The question considered here is which pressure gives TiMo (R-3m) a lattice parameter a of 3.0218 Å, to within 0.0020 Å. It is answered with r2SCAN calculations carried out in VASP 6.6.1. The set of settings at which calculations were possible is limited to 0, 1.5, 3 and 6 GPa.

The first calculation, at 0 GPa, gives 3.0389 Å.

At this stage the result is too high. It is known that pressure usually shortens the lattice parameters, and the search therefore moves to 3 GPa. This setting gives 3.0216 Å. This lies within the tolerance around the target of 3.0218 Å, and the search ends after two runs.